Using r2SCAN in VASP, we determine the biaxial strain in the (0001) plane at which Ti2CN (R-3m) attains a Fermi velocity of 6.12 ×10⁵ m/s, to within 0.01 ×10⁵ m/s. We compute this quantity only at 0, +1, +2 and +3 %.

At 0 %, the calculation yields 6.20 ×10⁵ m/s.

The search starts at one end of the range, where the value turns out too high. The remaining settings all lie on one side, and the run with +1 % returns 6.12 ×10⁵ m/s.

This run satisfies the tolerance and completes the search.